**The strain along [0001] under uniaxial stress required for a prescribed mean nearest-neighbour distance in CoCuAg2 (R3m)**

I ask at which strain along [0001] under uniaxial stress the mean nearest-neighbour distance of CoCuAg2 (R3m) reaches 2.59 Å, within 0.01 Å, and answer this with PET-OMat-S calculations in UPET 0.3.1. Calculations were feasible at -3, -2, -1 and 0 % and at no other setting.

My first run, at 0 %, gives 2.63 Å. At this point my result was too high. It is known that stretching a crystal usually moves its atoms apart, so the next setting I chose was -2 %, and it yielded 2.61 Å.

The last step helped but did not go far enough. A run further on, at -3 %, yields 2.59 Å. This matches the target of 2.59 Å within the tolerance, so I stopped the search after three runs.

All calculations described above appear in the following table, in the order they were made.

```
strain (%)  mean nearest-neighbour distance (Å)
0                                          2.63
-2                                         2.61
-3                                         2.59
```